We want the strain along [010] under uniaxial stress at which TaNbW2Mo2 (Amm2) has a mean nearest-neighbour distance of 2.7213 Å, give or take 0.0010 Å. To find it we run PET-OMAD-S calculations with UPET. Now, runs can be done at -2, -1, 0, +1 and +2 %, but not at any other setting.

Beginning at 0 %, the result is 2.7162 Å. That's below the target. Since one run can't tell us the direction, we add a run at +1 %, which gives 2.7114 Å. Following a straight line through the last two results lands us near −1.1 %. Running at the closest setting, −1 %, we get 2.7184 Å. Drawing a straight line through the last two points puts the target near −1.8 %, so we go to −2 %, the closest available setting, and get 2.7210 Å. That is within the tolerance of the target, so the search stops here.